In this exercise we look for the biaxial strain in the (001) plane at which SiGe3O8 (P2) has a minimum direct gap of 2.518 eV, within 0.010 eV. The calculations are done with PBEsol in GPAW 26.7.0. The calculations were done on structures relaxed beforehand with a separate method, r2SCAN. We are restricted to the settings -1, -0.5, 0, +0.5 and +1 %, and no other runs can be performed.

At -0.5 %, the starting point, the result is 2.708 eV.

We are above the target and do not yet know the direction to move in, so we calculate at -1 % as well and get 2.779 eV.

The straight line through the two latest runs meets the target at about +0.84 %. Taking the nearest available setting, +1 %, we find 2.490 eV.

The target therefore lies between the results at -0.5 % and +1 %, so the next run is at +0.5 %, which lies between them. It gives 2.564 eV.

The settings +0.5 % and +1 % are neighbours among those available, and the target of 2.518 eV lies between their results, yet neither result falls within the tolerance. The closer of the two is +1 %, with 2.490 eV. A straight line drawn between the two results would reach the target at about +0.81 %.